For PbO (P4/nmm), the band gap depends on the pressure. The aim is a band gap of 0.89 eV, within 0.01 eV. We calculate it with PBEsol in the unnamed code. The choice of setting is limited. A run can be made at -2, -1, 0, 0.3, 0.7, 1.5, 3, 5, 7.5 and 10 GPa only.

We begin at -1 GPa. The result is 1.03 eV.

The value is above the target. The direction to move is not yet known, so we try 0.7 GPa. The result is 0.84 eV.

A straight line through the two latest results suggests about 0.25 GPa. Since 0.3 GPa is the nearest setting, we run there. It gives 0.87 eV.

A linear estimate from the last two results points to about 0.03 GPa. We take the closest setting, 0 GPa, and obtain 0.90 eV.

The target of 0.89 eV is thus met. The search required four runs.